The question: which of 10 single layers has an in-plane Young's modulus of 75.59 N/m, within 4.00 N/m? The in-plane Young's modulus is calculated with PBEsol in GPAW 26.7.0, one candidate at a time.

For each candidate, earlier calculations provide the mean nearest-neighbour distance. These values are collected below.

| candidate | mean nearest-neighbour distance (Å) |
|---|---|
| Mo2Te2SeS | 2.5200 |
| Si5C3 | 1.8579 |
| PbPTe3 | 2.5782 |
| ZnCdBr4 | 2.6402 |
| ZnCdCl4 | 2.4847 |
| ZnCdF4 | 2.0794 |
| W2Se3S | 2.4603 |
| ZnCdI4 | 2.8587 |
| InF | 2.3058 |
| PbBr2 | 3.0247 |

Among single layers, a larger mean nearest-neighbour distance mostly goes with a lower in-plane Young's modulus. Earlier results show this. It guides which candidate to try next.

We start with W2Se3S. The result is 131.30 N/m. The last result is too high. So the next candidate has a larger mean nearest-neighbour distance: ZnCdI4, at 2.8587 Å. It gives 27.98 N/m. Drawing a straight line through the last two results gives about 2.6751 Å for the mean nearest-neighbour distance. Of those left, ZnCdBr4 (2.6402 Å) is nearest: 30.30 N/m. Too low. The next choice is ZnCdCl4, whose mean nearest-neighbour distance is smaller, at 2.4847 Å. Its result is 32.75 N/m. The search ends here without a match. From the results so far and the rule that guided the search, the wanted crystal should have a mean nearest-neighbour distance between 2.4603 Å and 2.4847 Å. None of the untried candidates has a mean nearest-neighbour distance in that range. The closest result was that of ZnCdCl4, at 32.75 N/m.